Which strain along [110] under uniaxial stress gives MgO (rock salt) the uniaxial stress we want?

Using PW91 in SIESTA, we search for the strain along [110] under uniaxial stress at which the uniaxial stress of MgO (rock salt) equals 2.1 GPa within 0.4 GPa. You can only run the calculation at the following settings: -1.5, -0.75, +0.75 and +1.5 %.

Our first run is at -0.75 %. The result is -2.1 GPa. We move to +0.75 %, since the value so far is too low and more stretching needs more tensile stress. This run gives 2.2 GPa. That meets the target of 2.1 GPa within the tolerance, and the search ends. For exactly 2.1 GPa, interpolating between the runs gives a setting of about +0.715 %.